## Crystals that contain zinc: selection by effective electron mass

Objective: an effective electron mass of 0.29 mₑ ± 0.01 mₑ among 13 crystals that contain zinc. Method: LDA in GPAW 26.7.0, one candidate per run. Prior to these calculations, all structures had been relaxed with PBEsol.

Starting point: band gap per candidate, from earlier calculations.

<table>
<tr><th>candidate</th><th>band gap (eV)</th></tr>
<tr><td>Zn2CdSn3O6 (Cm)</td><td>1.1</td></tr>
<tr><td>ZnS (P6_3mc)</td><td>2.0</td></tr>
<tr><td>ZnSe (wurtzite)</td><td>1.1</td></tr>
<tr><td>ZnSnO3 (R32)</td><td>1.1</td></tr>
<tr><td>MgZnSe2 (R3m)</td><td>1.5</td></tr>
<tr><td>MgZnSe2 (Cm)</td><td>1.6</td></tr>
<tr><td>ZnSe (zinc blende)</td><td>1.2</td></tr>
<tr><td>Rb2ZnCdH4I6O2 (P1)</td><td>2.5</td></tr>
<tr><td>MgZnGe2O4 (Pm)</td><td>1.7</td></tr>
<tr><td>Zn3Cd3SeS5 (P3m1)</td><td>1.0</td></tr>
<tr><td>ZnBeHgTe3 (P3m1)</td><td>0.4</td></tr>
<tr><td>Mg3ZnCd2Se6 (P1)</td><td>1.3</td></tr>
<tr><td>KLiZnTe2 (I-4m2)</td><td>1.4</td></tr>
</table>

The choice of candidates follows a trend seen earlier for crystals that contain zinc. Where the band gap is larger, the effective electron mass is mostly larger as well.

1. Starting with ZnSe (zinc blende), the calculated effective electron mass is 0.09 mₑ.
2. Since the result is below target, Rb2ZnCdH4I6O2 is chosen for its larger band gap of 2.5 eV. It gives 0.29 mₑ.

The value agrees with 0.29 mₑ within tolerance, which identifies this crystal as the one being searched for.